At which pressure does the mean nearest-neighbour distance of ZrTi2Si2Ge (Cmmm) come to 2.58 Å, within 0.01 Å? We answer this with PBEsol calculations in GPAW 26.7.0. Calculations can be run at 0, 5, 10 and 15 GPa and at no other settings.

We start at 5 GPa and obtain 2.60 Å. The value so far is too high. Since pressure usually brings the atoms closer together, the next run used 15 GPa, which gave 2.56 Å. A straight line through the last two results meets the target at about 10.0 GPa, so we run at the nearest available setting, 10 GPa, and get 2.58 Å. That lies within tolerance of the target of 2.58 Å. The search ends after three runs.

The table lists every run above in the order it was made.

\begin{tabular}{lr}
\hline
pressure (GPa) & mean nearest-neighbour distance (Å) \\
\hline
5 & 2.60 \\
15 & 2.56 \\
10 & 2.58 \\
\hline
\end{tabular}